Among 11 crystals of four elements, one with a maximum zone-centre phonon frequency without LO shift of 265.1 cm⁻¹, within 20.0 cm⁻¹, is sought. Each candidate gets a separate PBE calculation in GPAW. From earlier calculations, the candidates have the following volumes per atom:

```
candidate           volume per atom (Å³)
Mg2ZrSnO6 (P4/mmm)                13.355
GaBSbAs (R3m)                     21.097
KLiPdBr4 (Pmmm)                   30.967
In3CuTe2S3 (P-62m)                34.505
SiGe2PbO8 (P2)                    10.219
NaZnHCl2 (Pmmm)                   17.619
Ba2TiPbO6 (P4/mmm)                14.595
ScGaInN3 (P3m1)                   11.403
SnPb2TeS2 (P3m1)                  28.821
MgZn2Se2S (I-4m2)                 23.412
Al2In3As4P (Cm)                   26.238
```

Within crystals of four elements, earlier results indicate that the maximum zone-centre phonon frequency without LO shift is mostly lower where the volume per atom is larger. This guides which candidate comes next. For Mg2ZrSnO6, the first candidate, the maximum zone-centre phonon frequency without LO shift comes out as 830.5 cm⁻¹. The value exceeds the target, which points to a larger volume per atom. MgZn2Se2S, with 23.412 Å³, gives 329.0 cm⁻¹. A straight line through the last two results puts the target at a volume per atom of about 24.693 Å³. Of the remaining candidates, Al2In3As4P comes nearest, at 26.238 Å³, and gives 395.7 cm⁻¹. Contrary to the rule, the result for Al2In3As4P is further from the target. Other factors besides the volume per atom play a part, and the search proceeds. A larger volume per atom should lower the result, so KLiPdBr4 (30.967 Å³) follows and gives 251.7 cm⁻¹. The search ends here. This crystal meets the target of 265.1 cm⁻¹.